Target: a density of 3.09 g/cm³ for BiCl3 (ReO3 type), with a tolerance of 0.06 g/cm³. We vary the share of Bi replaced by Y and calculate each case with r2SCAN in VASP 6.6.1. The available runs are at 0, 25, 50, 75 and 100 % only.

Run one, at 100 %: 2.23 g/cm³. The first run used a setting at the end of the range. Its result was too low. Only settings on one side remain. The next run uses 50 %. It gives 2.80 g/cm³.

The linear estimate from the last two runs is about 25 %. The nearest setting we can use is 25 %: 3.07 g/cm³. This is close enough to 3.09 g/cm³, within the tolerance. The search ends after three runs.